The question is at which biaxial strain in the (001) plane the volume per atom of LaAlO3 (Imma) reaches 11.47 Å³, within 0.03 Å³. Calculations with r2SCAN in VASP are used to answer it. Calculations could be carried out only at the following settings: 0, +1.2, +2.4 and +3.6 %.

A first calculation was made at +1.2 %. It gave 11.07 Å³.
The present result is too low, and because stretching a crystal usually gives it more volume, the appropriate side of the range is clear. The next run, at +3.6 %, returned 11.48 Å³.
This result falls within the accepted tolerance around the target of 11.47 Å³. No further setting was tested.